# Finding a crystal with a given maximum zone-centre phonon frequency without LO shift among elemental crystals

Below, 8 elemental crystals are examined one at a time until one has a maximum zone-centre phonon frequency without LO shift within 10 cm⁻¹ of 209 cm⁻¹. Each maximum zone-centre phonon frequency without LO shift is calculated with PBE+D3(BJ) in Quantum ESPRESSO 7.5.

The volume per atom of each candidate is known from earlier calculations and is listed below.

\begin{tabular}{lrr}
\hline
candidate & structure & volume per atom (Å³) \\
\hline
Te & P3\_221 & 31.792 \\
Ge & P6\_3/mmc & 23.067 \\
Sn & P6\_3/mmc & 35.351 \\
Se & P3\_221 & 24.387 \\
Se & P3\_121 & 24.394 \\
C & diamond & 5.628 \\
P & Cmce & 17.608 \\
S & P3\_221 & 23.411 \\
\hline
\end{tabular}

Earlier results for elemental crystals show that those with a larger volume per atom mostly have a lower maximum zone-centre phonon frequency without LO shift. This guides the choice of the next candidate. The first candidate is P, whose maximum zone-centre phonon frequency without LO shift comes out at 461 cm⁻¹. Since the result exceeds the target, the next choice is S, whose volume per atom of 23.411 Å³ is larger. It yields 460 cm⁻¹. The value is too high, which points to a larger volume per atom. The next choice, Te at 31.792 Å³, yields 126 cm⁻¹. The value lies below the target. The next candidate, Se (P3_121), has a smaller volume per atom of 24.394 Å³ and yields 203 cm⁻¹. So this is the crystal that was looked for, and no further candidates need to be checked.